# The effective electron mass of crystals that contain tin and the search for a match

There are 14 crystals that contain tin to choose from. We want one with an effective electron mass of 0.545 mₑ, give or take 0.030 mₑ. Each candidate is calculated in turn with LAK in VASP. The structures themselves were not relaxed here. That was done before, with PBEsol.

Earlier calculations supply one number per candidate: its minimum direct gap. The table gives these numbers.

| candidate | minimum direct gap (eV) |
|---|---|
| Ti2SnPb3O9 (P4mm) | 2.658 |
| SrSnS2 (Pmm2) | 0.579 |
| SrCaSn2O6 (P4/mmm) | 3.722 |
| ZnSnO3 (C2/m) | 1.672 |
| Ge2SnN4 (Pm) | 1.797 |
| SnSiO4 (Pc) | 3.894 |
| Sr2ZrSnO6 (P4/m) | 4.959 |
| Sn2Se3S (C2) | 1.946 |
| Ti4GeSnO12 (C2) | 4.296 |
| HfSnPb2O6 (Amm2) | 3.049 |
| ZrGe2SnO6 (Amm2) | 2.035 |
| Sr2ZrSnO6 (I4/m) | 5.066 |
| Zn4SiSnO8 (C2/m) | 2.202 |
| ZnSn2O5 (Cmcm) | 1.902 |

A rule of thumb guides the next pick. In earlier results for crystals that contain tin, those with a larger minimum direct gap mostly have a larger effective electron mass.

We start with Sn2Se3S. The result is 0.260 mₑ.

That falls short. Next is HfSnPb2O6, whose minimum direct gap is larger at 3.049 eV. The calculation yields 0.337 mₑ.

That is too low. So the next crystal should have a larger minimum direct gap. We pick SnSiO4, with 3.894 eV. It gives 0.525 mₑ.

That is close enough to 0.545 mₑ. The search among the crystals ends here.